**Among crystals of space group Cm: a crystal with a specified effective hole mass**

Target: an effective hole mass of 0.24 mₑ, within 0.06 mₑ, among 11 crystals of space group Cm. Each candidate is calculated in turn using PBE in CP2K. Structures come from an earlier relaxation with PBEsol. The band gap of each candidate, from earlier calculations, is listed below.

```
candidate   band gap (eV)
Ti2SnPb3O9           2.13
YSc3B2N6             2.09
ZrSnPb2O6            2.45
Y3Al3In2N8           1.23
Cd3Te2Se             0.63
Ga3AlAs4             0.68
Al7As3P4             1.52
AlB5As2P4            0.76
Sc3InO6              3.57
Al2InAs3             1.10
Sc2AlInN4            1.32
```

Among crystals of space group Cm, a larger band gap has mostly gone with a larger effective hole mass in earlier results. The choice follows this.

The first candidate is Sc3InO6, with an effective hole mass of 3.20 mₑ. That is too high. The next candidate has a smaller band gap: Cd3Te2Se (0.63 eV), which gives 0.15 mₑ. A linear estimate from the last two results places the target near a band gap of 0.72 eV. The closest remaining candidate is Ga3AlAs4, at 0.68 eV, which gives 0.13 mₑ. The result for Ga3AlAs4 moved away from the target, against the rule of thumb, so the band gap is not all that counts. The search continues. As the value is below the target, AlB5As2P4 is chosen next for its larger band gap of 0.76 eV. It yields 0.26 mₑ. That matches the target of 0.24 mₑ within the tolerance, so this is the crystal looked for, found after four runs.